**Search for a given electron affinity in films that contain phosphorus**

Which of 13 films that contain phosphorus reaches an electron affinity of 4.637 eV, within 0.040 eV? PBE calculations in Quantum ESPRESSO 7.5 test one candidate at a time. Earlier calculations give the band gap of each candidate:

| candidate | crystal structure | film | band gap (eV) |
|---|---|---|---|
| Ga3In2P5(010) | Cm | 4.0 Å | 1.884 |
| Al2In2SbP3(11-20) | – | 8 Å, Sb at the surface | 1.350 |
| AlIn2AsP2(11-20) | P3m1 | 6.2 Å | 0.677 |
| YInP2(11-20) | R-3m | 4.0 Å | 1.121 |
| Na3PSe4(100) | P-42_1c | 18.4 Å | 1.291 |
| Al2GaIn2P5(010) | Cm | 8.0 Å | 1.420 |
| Al3Ga2AsP4(11-20) | R3m | 3.9 Å | 2.038 |
| CaZrPN(11-20) | R3m | 3.5 Å | 1.711 |
| Ga5SbP4(100) | Imm2 | 4.0 Å | 1.717 |
| Al2GaAsP2(010) | Imm2 | 3.9 Å | 1.883 |
| Ga2InAsP2(100) | Imm2 | 4.0 Å | 1.778 |
| GaIn2P3(100) | I-4m2 | 6.1 Å | 0.549 |
| In3SbP2(100) | I-4m2 | 4.4 Å | 1.012 |

Among films that contain phosphorus, those whose band gap is larger have mostly shown a smaller electron affinity in earlier results. The search uses this as a guide.

Ga2InAsP2(100) comes first. Its electron affinity is 3.597 eV. To go up, the next choice is GaIn2P3(100), whose band gap of 0.549 eV is smaller. It gives 4.640 eV. GaIn2P3(100) gives 4.640 eV and meets the target, after two runs.